**How we set the transverse strain of ZrHfTi2O8 (C222) by changing the strain along [010] under uniaxial stress**

We wanted to find the strain along [010] under uniaxial stress at which ZrHfTi2O8 (C222) had a transverse strain of -0.62 %, give or take 0.06 %. For that we ran PET-OMat-S in UPET 0.3.1. Only the settings -2, -1, +1 and +2 % are admissible for the calculations.

To begin with we ran at -1 %, and the result was 0.32 %. Since a crystal that is stretched in one direction usually shrinks across it, and our value was too high, we went to +1 % next. It came out at -0.28 %. A straight line through the last two runs reached the target at about +2.1 %. The nearest setting available was +2 %, and it gave -0.59 %. That landed within the tolerance, which ended the search.